The aim was to find the strain along [100] under uniaxial stress at which Au7Pd (Cmmm) has a density of 18.241 g/cm³, to within 0.005 g/cm³, using PBEsol calculations in GPAW. Calculations are available only at -3, -2, -1 and 0 %, so the answer is limited to these settings.

The search began at 0 %, where the value is 18.218 g/cm³. Given that stretching a crystal usually lowers its density, a value that is too low points toward -2 %, and the run there gave 18.269 g/cm³. From a straight line through the two latest points, the target should lie at about -0.9 %. The closest setting, -1 %, gives 18.240 g/cm³. This is within the tolerance, which ends the search after three runs.